Which of the crystals of space group Immm meets the Debye temperature requirement

We calculate the Debye temperature of 11 crystals of space group Immm one by one with rigid-ion Morse in LAMMPS until one lands within 20.00 K of 727.40 K. The following table gives the volume per atom of the candidates, taken from earlier calculations.

| candidate | volume per atom (Å³) |
|---|---|
| SrCa2O3 | 15.9 |
| TiSi2GeO8 | 9.1 |
| Zr2GeSnO8 | 11.7 |
| SiGe2SnO8 | 9.8 |
| TiSiSn2O8 | 10.6 |
| Ti2SiGeO8 | 9.7 |
| SrZn2O3 | 12.1 |
| BaSr4O5 | 17.8 |
| Mg2NiO3 | 9.4 |
| SiSn3O8 | 11.1 |
| Mg4ZnO5 | 9.4 |

Earlier results for crystals of space group Immm show that a larger volume per atom mostly goes with a lower Debye temperature. This guides the choice of the next candidate.

The first calculation, for TiSi2GeO8, returns a Debye temperature of 851.29 K. Above target. Next comes SiSn3O8, with a larger volume per atom (11.1 Å³), and the result is 629.70 K. A straight line through the last two results puts the target at a volume per atom of about 10.2 Å³. The closest remaining candidate is SiGe2SnO8, at 9.8 Å³, and it gives 752.51 K. The result exceeds the target. We move to a larger volume per atom and take TiSiSn2O8 (10.6 Å³), which yields 691.93 K. The search ends without a match. The results so far and the search rule put the wanted crystal at a volume per atom between 9.8 Å³ and 10.6 Å³, but no untried candidate falls in that range. The closest result belongs to SiGe2SnO8, at 752.51 K.